We look among 8 crystals that contain niobium for one with a formation energy of −0.3962 eV/atom, within 0.0900 eV/atom. The formation energy is calculated with PBEsol in VASP, one candidate after another. The following table gives the volume per atom for each candidate. All values come from earlier calculations.

```
candidate      structure  volume per atom (Å³)
Nb3Si4Ge2C5           Cm                 12.30
Li4TaNbVBiO12         R3                 10.42
NbCrMo              P3m1                 14.68
ZrHf2NbO8          P-42m                 10.77
NbAl2             P6_222                 16.58
TiNbC2             P-3m1                 11.07
TiNb2N3            P-6m2                 10.28
TiTa2Nb3C6            Pm                 10.82
```

For crystals that contain niobium, earlier results indicate that the formation energy is mostly higher where the volume per atom is larger. The choice of candidates follows this trend. The first candidate is TiTa2Nb3C6. Its formation energy is −0.7223 eV/atom. To raise the value, the next candidate is TiNbC2, with a larger volume per atom, namely 11.07 Å³. Its result is −0.3703 eV/atom. This crystal therefore meets the target of −0.3962 eV/atom within the tolerance, and the search ends after two runs.